Which of these 8 crystals that contain tin has a density of states at the Fermi level of 0.161 states/eV per atom, within 0.020 states/eV per atom? We'll check them one by one, using PBEsol in GPAW 26.7.0. Earlier calculations gave the mean nearest-neighbour distance for every candidate. The table lists them.

| candidate | mean nearest-neighbour distance (Å) |
|---|---|
| Pt3Sn (Cu3Au type) | 2.833 |
| LuAuSn (P6_3mc) | 2.813 |
| GeSn (wurtzite) | 2.640 |
| Ge2SnPb (P-4m2) | 2.675 |
| GeSn (zinc blende) | 2.646 |
| Ti3Sn (Cu3Au type) | 2.906 |
| GeSn (NiAs type) | 2.872 |
| SiGe2Sn (P3m1) | 2.482 |

Earlier results on crystals that contain tin tell us something. Mean nearest-neighbour distances and densities of states at the Fermi level mostly rise together there. A larger mean nearest-neighbour distance points to a higher density of states at the Fermi level. That guides the search.

For Pt3Sn, the density of states at the Fermi level is 0.310 states/eV per atom. That's our starting point. Too high. So next we want a smaller mean nearest-neighbour distance. That's Ge2SnPb, at 2.675 Å. It gives 0.105 states/eV per atom. Below target. Next is LuAuSn, whose mean nearest-neighbour distance is larger, at 2.813 Å. We get 0.147 states/eV per atom. That is within the tolerance of the target. So we have found it, after three runs.